Screening crystals of space group P2/m for a target shear modulus

Which of 11 crystals of space group P2/m has a shear modulus of 17.5 GPa, within 4.0 GPa? We calculate the shear modulus for one candidate at a time with SevenNet-l3i5+D3(BJ) in SevenNet. For each candidate, the volume per atom is known from earlier calculations. The table shows these values.

```
candidate  volume per atom (Å³)
Sc5InN6                    11.5
BiSbTe3                    32.5
AlGaCu2O4                  10.5
Cd4SiSnO8                  12.1
YSc5N6                     11.8
Cd4SiGeO8                  11.4
Hf3PtS8                    20.7
HfCd4SiO8                  12.1
HfPtS4                     19.4
PtSnS4                     20.0
GeSn3O8                    11.7
```

For crystals of space group P2/m, earlier results link the two properties. Those with a larger volume per atom mostly have a lower shear modulus. The next candidate is chosen on this basis.

Candidate 1 is Sc5InN6, with a result of 126.5 GPa.

Too high. We pick a candidate with a larger volume per atom, BiSbTe3 (32.5 Å³). The result is 16.1 GPa.

This is the crystal the search looked for.